At which biaxial strain in the (0001) plane does the strain normal to the plane of Li2Mn3NiO8 (R-3m) reach -0.8 %, within 0.1 %? This section answers the question with SevenNet-l3i5+D3(BJ) calculations in SevenNet 0.13.0. The set of allowed settings is limited to -1, -0.5, +0.5 and +1 %.

As a starting point, we take -0.5 %. The result is 0.4 %. We know that a crystal that is stretched in a plane usually gets thinner across it. With the current value too high, this points to +0.5 % as the next setting, which gives -0.4 %. A linear estimate from the last two runs puts the target near +1.00 %. The nearest setting we can use is +1 %. It gives -0.8 %. That is close enough to -0.8 %, and no further runs are needed.

All runs described so far are summarised below, in the order in which they were performed.

| strain (%) | normal strain (%) |
|---|---|
| -0.5 | 0.4 |
| 0.5 | -0.4 |
| 1 | -0.8 |